Which of 10 gadolinium-doped crystals has a change in volume per atom of 2.306 %, within 0.100 %? Candidates were calculated one at a time using PBEsol in the unnamed code.

Earlier calculations had given the following values of distance to the site's neighbours for the candidates.

<table>
<tr><th>candidate</th><th>crystal structure</th><th>defect</th><th>mean distance to neighbours (Å)</th></tr>
<tr><td>Rh</td><td>fcc</td><td>Gd-doped, cell of 27 atoms</td><td>2.7301</td></tr>
<tr><td>SrTiO3</td><td>I4/mcm</td><td>Gd-doped, cell of 40 atoms</td><td>2.1513</td></tr>
<tr><td>W</td><td>bcc</td><td>Gd-doped, cell of 32 atoms</td><td>2.7972</td></tr>
<tr><td>MoN</td><td>P6_3/mmc</td><td>Gd-doped, cell of 32 atoms</td><td>2.3121</td></tr>
<tr><td>BaTiO3</td><td>Amm2</td><td>Gd-doped, cell of 40 atoms</td><td>2.1967</td></tr>
<tr><td>PbTe</td><td>rock salt</td><td>Gd-doped, cell of 32 atoms</td><td>3.1395</td></tr>
<tr><td>HfO2</td><td>P4_2/nmc</td><td>Gd-doped, cell of 24 atoms</td><td>2.2899</td></tr>
<tr><td>HfN</td><td>rock salt</td><td>Gd-doped, cell of 32 atoms</td><td>2.3363</td></tr>
<tr><td>LiNbO3</td><td>R3c</td><td>Gd-doped, cell of 40 atoms</td><td>2.1912</td></tr>
<tr><td>TiN</td><td>rock salt</td><td>Gd-doped, cell of 32 atoms</td><td>2.2399</td></tr>
</table>

The choice was guided by earlier results for gadolinium-doped crystals, among which a larger distance to the site's neighbours mostly went with a smaller change in volume per atom.

The search started with Gd-doped PbTe, which gave -0.258 %. Since the value fell short of the target, Gd-doped HfN was chosen for its smaller distance to the site's neighbours of 2.3363 Å. The result was 1.474 %. Too low. The next candidate, Gd-doped SrTiO3, had a smaller distance to the site's neighbours (2.1513 Å) and gave 3.888 %. A linear estimate from the last two results placed the target near a distance to the site's neighbours of 2.2725 Å. The closest remaining candidate, Gd-doped HfO2 at 2.2899 Å, returned 2.242 %. This crystal satisfied the criterion, and the search was closed.